A crystal with a chosen band gap among crystals that contain mercury

Among 8 crystals that contain mercury, one with a band gap of 0.19 eV is sought. The tolerance is 0.04 eV. Candidates are calculated one after the other with LDA in SIESTA 5.4.2. The structures used here come from an earlier relaxation with PBE.

Each candidate's mean atomic mass is given in the following table.

```
candidate,mean atomic mass (u)
Cd3Hg3TeSe2S3 (P31m),110
CdHgSeS (P3m1),106
In2HgS4 (P-42m),80
Hg2TeSe (P3m1),152
Al2HgS4 (P-42m),55
MgCd3HgTe5 (Imm2),120
Cd2HgTe2Se (Imm2),127
Zn3HgS4 (P3m1),66
```

Among crystals that contain mercury, a higher mean atomic mass mostly goes with a smaller band gap. Earlier results show this. The choice of candidate follows from it. Al2HgS4 is calculated first. Its band gap is 1.50 eV. This lies above the target. The search moves to a higher mean atomic mass. The candidate is MgCd3HgTe5 (120 u), and it gives 0.42 eV. Linear estimate: the target lies at a mean atomic mass of about 134 u. Among those left, Cd2HgTe2Se is closest, with 127 u. It gives 0.00 eV. No crystal was found. By the guiding rule, the mean atomic mass should lie between 120 u and 127 u. None of the remaining candidates has a mean atomic mass in that window. The nearest value was 0.00 eV, for Cd2HgTe2Se. The target was 0.19 eV.